## A crystal with a chosen formation energy among crystals of four elements

Which of 11 crystals of four elements has a formation energy of -2.005 eV/atom, within 0.080 eV/atom? Each candidate is calculated in turn. The calculations use r2SCAN in GPAW 26.7.0.

Earlier calculations supply the volume per atom. The table gives it for every candidate.

```
candidate	volume per atom (Å³)
Sr3Zr3In2C2 (P-4m2)	23.8
ZrSnPb2O6 (P4mm)	14.1
FeCoPdPt (Pmmm)	13.7
Cd2Ge2AsP3 (C2)	23.1
CdAu2GeTe4 (I-42m)	31.5
HfTi3Si2Ge2 (Pmmm)	16.0
Zr2TiPtSi4 (Pm)	16.9
Ca6P3Br2Cl (P31m)	29.8
CuPdSnBi (P3m1)	20.8
LuAl2BiO6 (Fm-3m)	10.3
ScGaCu2O4 (P-3m1)	11.9
```

Among crystals of four elements, a larger volume per atom mostly goes with a higher formation energy. Earlier results show this. The choice of candidate follows from it.

CuPdSnBi is calculated first. Its formation energy is -0.160 eV/atom. The result is too high. Next comes LuAl2BiO6, with a smaller volume per atom of 10.3 Å³. Its value is -2.750 eV/atom. A linear estimate from the last two results points to a volume per atom near 13.3 Å³. The closest candidate left is FeCoPdPt, with 13.7 Å³. Its result is -0.204 eV/atom. The last two results suggest, on a straight line, a volume per atom of about 11.3 Å³. The nearest candidate still open is ScGaCu2O4 (11.9 Å³). Its result is -2.017 eV/atom. ScGaCu2O4 reaches the target of -2.005 eV/atom with -2.017 eV/atom. That took four runs.